**Biaxial strain in the plane normal to [001] required for a specified pressure in AlSb (zinc blende)**

At which biaxial strain in the plane normal to [001] does the pressure of AlSb (zinc blende) come to 2.68 GPa, within 0.20 GPa? Calculations with PBEsol in the unnamed plane-wave code answer this. Runs are available only at the following settings: -4.27, -2.16, -1.51 and +2.75 %.

Starting at +2.75 %, the calculation gives −1.35 GPa. Status: too low. Because stretching a crystal lowers the pressure in it, the search moves to −1.51 %, which yields 0.85 GPa. By a linear estimate, the target lies at about −5.05 %. Running at the nearest available setting, −4.27 %, gives 2.64 GPa. This satisfies the tolerance, so no further runs are needed. Total: three runs.